One at a time, 9 films that contain silicon are calculated with PBEsol in GPAW 26.7.0 until one has a work function of 4.644 eV, within 0.040 eV.

Earlier calculations give the mean nearest-neighbour distance of each candidate, as listed below.

```
candidate        crystal structure                    film  mean nearest-neighbour distance (Å)
ZnRu2Si(110)                P4/mmm                   8.2 Å                               2.4919
WSiGe(010)                    Cmmm                  12.0 Å                               2.5848
VSi2(0001)                  P6_422                  12.6 Å                               2.4725
HfTa2Si6(001)                 C222                   6.6 Å                               2.5822
Mo5Si2C3(11-20)                  –  7 Å, Si at the surface                               2.2351
Mo2Si3Ge(010)                 Amm2                   4.6 Å                               2.5198
Ba3Al2Si2(100)                Immm                   8.5 Å                               2.8608
TiSiGe(110)                   F222                   4.2 Å                               2.5006
ZrTiSi4(110)                  F222                   8.5 Å                               2.5391
```

In earlier results for films that contain silicon, the work function was mostly smaller where the mean nearest-neighbour distance was larger. This rule, limited to films that contain silicon, informs the selection.

First candidate: Ba3Al2Si2(100). It gives 2.730 eV.

Below the target, so the search moves to a smaller mean nearest-neighbour distance. Mo5Si2C3(11-20), with 2.2351 Å, gives 4.820 eV.

Above the target, so the search moves to a larger mean nearest-neighbour distance. VSi2(0001), with 2.4725 Å, gives 4.211 eV.

The search stops here without a result. The target was 4.644 eV. Going by the rule and the values gathered, the mean nearest-neighbour distance should lie between 2.2351 Å and 2.4725 Å, yet no candidate still to be tried falls within those bounds. Mo5Si2C3(11-20) came closest, at 4.820 eV.